### Selection from crystals that contain tin for a given band gap

Search among 15 crystals that contain tin for a band gap of 1.2 eV within 0.1 eV, calculating one candidate at a time with HSE06@PBE in GPAW. All structures had been relaxed with PBEsol before these calculations. Known mean atomic mass of the candidates:

| candidate | structure | mean atomic mass (u) |
|---|---|---|
| Rb2HgSnTe4 | I-42m | 125.08 |
| Si3Ge3Sn2 | Cm | 67.45 |
| ZrSi2GeSn2N8 | Pm | 40.68 |
| ZrHfGeSnO8 | Pmmm | 49.09 |
| HfSnO4 | P2_12_12 | 60.20 |
| ZnSnS2 | Pm | 62.05 |
| Ge3Sn3N8 | C2 | 49.01 |
| SnSiO4 | C2/c | 35.13 |
| GeSnO4 | Cmmm | 42.56 |
| Zr2AuIrSn2 | R3m | 134.84 |
| Cs2SnI4Cl2 | I4/mmm | 107.00 |
| SnO2 | P4_2/nmc | 50.24 |
| Cs2SnBr3Cl3 | Fmm2 | 81.18 |
| Mg4GeSnO8 | P3m1 | 29.75 |
| Sn3CO8 | C2 | 41.34 |

Earlier results for crystals that contain tin show that those with a higher mean atomic mass mostly have a smaller band gap. This guides the choice.

Beginning with GeSnO4, the result is 2.8 eV. The result is too high, so Cs2SnBr3Cl3 follows, its mean atomic mass higher at 81.18 u. Result 2.8 eV. To bring the result down, Rb2HgSnTe4 was tried, having a higher mean atomic mass of 125.08 u. It gives 1.2 eV. That meets the target. The search ends with this crystal after three runs.